# Search among crystals of three elements for a specified band gap

This entry records the search for a crystal, among 8 crystals of three elements, with a band gap of 5.8 eV, within 0.2 eV. The band gap is calculated with r2SCAN in VASP, one candidate at a time. The structural parameters on which these values rest were obtained in an earlier relaxation with PBEsol. Each candidate is listed below with its previously known mean atomic mass.

| candidate | structure | mean atomic mass (u) |
|---|---|---|
| KMgP | P4/nmm | 31 |
| Al3As2P | Imm2 | 44 |
| ZrHfSi2 | Pmm2 | 81 |
| TiTa2Si6 | C222 | 64 |
| Ti3TaSi8 | Pmm2 | 46 |
| Ni2PBr | P-4m2 | 57 |
| LaY3O6 | P3m1 | 50 |
| Mg2SiO4 | spinel | 20 |

The search is guided by earlier results for crystals of three elements: in these, a higher mean atomic mass is mostly accompanied by a smaller band gap.

The initial calculation, for Al3As2P, returns 1.8 eV. This lies below the target. With its lower mean atomic mass of 20 u, Mg2SiO4 is calculated next and gives 5.8 eV. The deviation from the target is within the tolerance, which identifies this crystal as the one sought.